Among 10 crystals of space group I-4, I look for one with a formation energy of -0.5259 eV/atom, allowing 0.1000 eV/atom either way. Each candidate is calculated separately with MACE-MPA-0 in MACE. I start from the volume per atom of each candidate, known from earlier calculations:

| candidate | volume per atom (Å³) |
|---|---|
| CaCu2GeSe4 | 25.1 |
| NaLaZrHfO6 | 13.7 |
| BaZrHfSnO6 | 14.6 |
| SiSnSe4 | 30.3 |
| SrCaTiPbO6 | 13.3 |
| SiGeO4 | 16.3 |
| BaCaZrHfO6 | 14.2 |
| Al5As4P | 22.8 |
| KLaZrHfO6 | 14.0 |
| LiLaZrHfO6 | 13.5 |

Earlier results on crystals of space group I-4 link a larger volume per atom to a higher formation energy in most cases, and I rely on that when picking candidates.

My first calculation is for LiLaZrHfO6, and it gives -3.3178 eV/atom. Too low, so the next candidate should have a larger volume per atom. I pick CaCu2GeSe4, with 25.1 Å³, which gives -0.5855 eV/atom. So this is the crystal the search was after, and I stop here.